For KNbCuN2 (P-4m2), the volume per atom should be 17.253 Å³, within 0.020 Å³. Which biaxial strain in the (100) plane gives this? PET-MAD-S 1.6 calculations in UPET are used to find out. The available settings are -0.8, 0, +0.8 and +1.6 %, and no others.

Start at 0 %. The result is 17.111 Å³. The value so far is too low. We know that stretching a crystal usually gives it more volume. So the next setting is +0.8 %. It gives 17.244 Å³. This is within the tolerance. The search ends.